The share of Zn replaced by Cd required for a chosen band gap in MgZn5O6 (C2)

Our task is to locate the share of Zn replaced by Cd that brings the band gap of MgZn5O6 (C2) to 2.2 eV, within 0.1 eV, by means of HSE06@PBE calculations in GPAW 26.7.0. All structures entered the calculations in the form obtained from an earlier relaxation with PBEsol. Runs may be carried out at 0, 20, 60, 80 and 100 %, and at no other settings.

A first calculation at 100 % gives a value of 1.4 eV. The first run was placed at one end of the range of settings, and its result came out too low. Only settings on one side are left to try, so the search moves to 60 %, which gives 1.8 eV.

From a linear estimate based on the last two runs, the target should be reached at about 20 %. The run at 20 %, the nearest possible setting, gives 2.4 eV. We conclude that the target of 2.2 eV cannot be met with the available settings. It falls between the results for 20 % and 60 %, neighbours in the list, and both miss the tolerance. The closest result, 2.4 eV, belongs to 20 %. A linear fit between the two points reaches the target at about 33 %.